This entry records a search among 13 crystals of four elements for one with a net spin moment per atom of 0.39 μB, to within 0.04 μB. Candidates are calculated one after another using revPBE in VASP. All calculations start from geometries relaxed with PBE.

From previous calculations, the following values of the density of states near the Fermi level are known for the candidates.

```
candidate            DOS within 0.2 eV of the Fermi level (states/eV per atom)
FeMoBiP (Pm)                                                              0.81
MnFe2NiB2 (Fmm2)                                                          0.60
FeCuSeO (P3m1)                                                            0.64
Fe2NiRuB2 (Fmm2)                                                          0.79
Al4CoNi2Pt (I4/mmm)                                                       0.47
Ba2MoPbO6 (P4/mmm)                                                        0.36
Fe2CoNiB2 (Fmm2)                                                          0.90
Fe2NiPtB2 (Fmm2)                                                          0.69
FeCuTeO (P3m1)                                                            0.74
Ba2LaIrO6 (R-3)                                                           0.38
Cr2FeSe2S2 (C2/m)                                                         0.54
FeMoPbP (Pm)                                                              0.53
FeMoSbP (Pm)                                                              0.75
```

The choice is guided by a trend seen in earlier results for crystals of four elements: where the density of states near the Fermi level is higher, the net spin moment per atom is mostly larger as well.

The search began with FeCuTeO. Its net spin moment per atom came out as 1.01 μB.

Too high. Following the rule of thumb, Al4CoNi2Pt was chosen next for its lower density of states near the Fermi level of 0.47 states/eV per atom, and it gave 0.13 μB.

Drawing a straight line through the previous two results pointed to a density of states near the Fermi level of about 0.55 states/eV per atom. Among those left, Cr2FeSe2S2 (0.54 states/eV per atom) was closest. Its result was 0.29 μB.

A linear estimate from the last two results placed the target at a density of states near the Fermi level of about 0.58 states/eV per atom. The nearest candidate left was MnFe2NiB2 (0.60 states/eV per atom), which gave 1.01 μB.

After four runs, no crystal meeting the condition has been found. The results and the search rule together place the density of states near the Fermi level of the wanted crystal between 0.54 states/eV per atom and 0.60 states/eV per atom, a range that no remaining candidate occupies. Nearest to the target of 0.39 μB was Cr2FeSe2S2, with 0.29 μB.